The question is which thickness of a film with (100) faces brings the minimum direct gap of SiGeN2O (P2_1) to 2.849 eV, within 0.020 eV. Calculations with PBEsol in the unnamed code answer it. Runs are possible only at 4.8, 9.6, 14.4 and 19.2 Å.

The search starts at 14.4 Å. The result is 3.132 eV. The result lies above the target. With one point, the trend is unknown. The next run, at 19.2 Å, gives 3.171 eV. The last step went the wrong way. The next run is at 9.6 Å, on the other side. It gives 3.034 eV. The last step helped but fell short. At 4.8 Å, further along, the result is 2.860 eV. This meets the target of 2.849 eV within the tolerance. The search stops after four runs.

All runs appear below in the order in which they were made.

```
thickness (Å)	minimum direct gap (eV)
14.4	3.132
19.2	3.171
9.6	3.034
4.8	2.860
```